At which biaxial strain in the (010) plane does ZrSnSe2S2 (Cm) have a density of 4.769 g/cm³, within 0.020 g/cm³? The calculations below, done with PBEsol in GPAW, answer this. The setup allows runs at -3, -1.5, 0, +1.5 and +3 % and at no other settings.

Run one, at 0 %: 4.876 g/cm³.

The value so far is too high. Since stretching a crystal usually lowers its density, the next run was +1.5 %, which gave 4.777 g/cm³. This meets the target of 4.769 g/cm³ within the tolerance, and the search stops after two runs.